Search among crystals that contain sulfur for a crystal with a prescribed band gap

It was to be determined which of 11 crystals that contain sulfur has a band gap of 0.71 eV within 0.08 eV. Candidates were calculated one after the other using CP2K at the PBE+D4 level. From earlier calculations, the following values of formation energy are available for the candidates.

<table>
<tr><th>candidate</th><th>structure</th><th>formation energy (eV/atom)</th></tr>
<tr><td>CdS5</td><td>Pmn2_1</td><td>-0.0950</td></tr>
<tr><td>Sb2S3</td><td>C2/m</td><td>-0.3203</td></tr>
<tr><td>Cu2AuAsSeS3</td><td>Cm</td><td>-0.1106</td></tr>
<tr><td>In2SeS</td><td>P-3m1</td><td>-0.5615</td></tr>
<tr><td>K2NaSbS4</td><td>I-42m</td><td>-0.9029</td></tr>
<tr><td>GaInSeS</td><td>P3m1</td><td>-0.5790</td></tr>
<tr><td>MgZn3CdS5</td><td>R3m</td><td>-0.9726</td></tr>
<tr><td>Mg3CdSe2S2</td><td>Cm</td><td>-1.1888</td></tr>
<tr><td>Cu2AuAsS4</td><td>P-42m</td><td>-0.1514</td></tr>
<tr><td>CdHgS2</td><td>P-4m2</td><td>-0.4843</td></tr>
<tr><td>Cu2AuAsSe3S</td><td>Cm</td><td>-0.0276</td></tr>
</table>

Earlier results for crystals that contain sulfur show that those with a higher formation energy mostly have a smaller band gap. This is used to guide the choice of candidates. The calculations began with Mg3CdSe2S2, whose band gap came out as 2.23 eV. A result above the target was obtained, so Sb2S3 was selected, having a higher formation energy of -0.3203 eV/atom. The calculation gave 0.52 eV. A linear estimate from the last two results placed the target at a formation energy of about -0.4168 eV/atom. The nearest candidate left was CdHgS2 (-0.4843 eV/atom), which gave 0.27 eV. The result for CdHgS2 moved away from the target, contrary to the rule of thumb. The formation energy is therefore not the only factor, and the search was continued. Since the last result was too low, a candidate with a lower formation energy was taken. For GaInSeS (-0.5790 eV/atom), 0.67 eV was obtained. This crystal is therefore the one that was sought, and the search is ended.